Among 11 crystals that contain carbon, we look for one with a band gap within 0.10 eV of 2.62 eV. Calculations with PBE0 in the unnamed code are run for one candidate at a time. The geometry of each crystal was taken from a previous relaxation with PBEsol.

We already know the mean atomic mass of each candidate. The values are these:

```
candidate        mean atomic mass (u)
BC2N (P222_1)                   12.21
TiSiC2 (Ima2)                   24.99
Al2TeC (R3m)                    48.39
YRh3C (Pm-3m)                   81.93
SiC (R3m)                       20.05
TiSiC2 (P-4m2)                  24.99
Ge2CO6 (C222)                   28.14
Ge2SnC3 (Imm2)                  50.00
TiSi4C5 (I-4m2)                 22.03
TiSiC2 (R3m)                    24.99
Si4PbC5 (I-4m2)                 37.96
```

For crystals that contain carbon, earlier results show that mean atomic mass and band gap mostly move in opposite directions: a higher mean atomic mass usually means a smaller band gap. The choice follows from this.

First, Al2TeC is calculated. The result is 1.13 eV. The value falls short of the target, which points to a crystal with a lower mean atomic mass. Ge2CO6 has 28.14 u, and its calculation gives 6.20 eV. The linear estimate from the last two results is a mean atomic mass of about 42.44 u. Of the crystals left, Si4PbC5, at 37.96 u, is nearest, and it gives 2.39 eV. The search therefore ends without a match. Taken together, the results so far and the rule that guided the search place the mean atomic mass of the wanted crystal between 28.14 u and 37.96 u, yet none of the untried candidates falls in that range. The nearest value came from Si4PbC5, at 2.39 eV. This conclusion rests on three runs.